Among 16 crystals that contain tungsten, we search for one with a mean nearest-neighbour distance of 1.99 Å within 0.04 Å. Candidates are computed one by one using PBE in the unnamed code.

Each candidate's mean atomic mass, available beforehand, is tabulated below.

```
candidate  structure  mean atomic mass (u)
NbW           P4/mmm                   138
W5Mo2C7           Cm                    85
WB          I4_1/amd                    97
ZrTa2CrW2       C2/m                   145
VWO5            I4mm                    45
ZrFe2WO8        Amm2                    43
TaV2WCN3        P3m1                    65
TiNb3Ru5W         Pm                   102
Au3W5          Im-3m                   189
Fe2WB3          C2/m                    55
Ni3W4           Fmm2                   130
W2MoN3          P3m1                    84
WMo             Imma                   140
V2W5N7          Amm2                    80
PtWSe2S2        Imm2                   100
NbCrW2P2        P4mm                    96
```

Within crystals that contain tungsten, previous results link a higher mean atomic mass mostly to a larger mean nearest-neighbour distance. The next candidate is chosen with this in mind.

For NbCrW2P2, the first candidate, the calculated mean nearest-neighbour distance is 2.53 Å.

A lower mean atomic mass is needed, and ZrFe2WO8 (43 u) is calculated next, returning 1.85 Å.

A straight line through the last two results puts the target at a mean atomic mass of about 54 u. Closest among those left is Fe2WB3 (55 u), which gives 1.99 Å.

Matching the target of 1.99 Å, this crystal is the one sought, found after three runs.